Suppose we want the volume per atom of TaNO (C2/m) to be 13.82 Å³, within 0.01 Å³. At which strain along [001] under uniaxial stress does this happen? We find out through calculations with MACE-MPA-0, run in MACE 0.3.16. Only -1.6, -0.8, 0, +0.8 and +1.6 % are available as settings for the runs, and any answer must be chosen from among them.

Our first calculation, at +1.6 %, yields 13.94 Å³. Since the result so far is too high and since stretching a crystal usually gives it more volume, the sensible next step is +0.8 %. Running it gives 13.90 Å³.

From a linear estimate based on the latest two runs, the target should be reached at about -0.80 %. We choose -0.8 % as the nearest setting and obtain 13.82 Å³. That result is close enough to the target, 13.82 Å³, and the search ends after three runs.